Task: find the share of As replaced by P at which the band gap of AlInAs2 (P-4m2) reaches 1.5 eV, within 0.1 eV. Calculations use PBEsol in GPAW. Structures were not relaxed in these runs. They had been relaxed earlier with PBE. We can run at 0, 25, 50, 75 and 100 % and at no other setting.

First run, at 50 %: 0.8 eV.
Too low. The direction is not yet known. A probe at 75 % gives 1.2 eV.
By a straight line through the last two results, the target lies at about 94 %. Closest setting: 100 %. It gives 1.5 eV.
The target was 1.5 eV. This result is within the tolerance, so the search stops.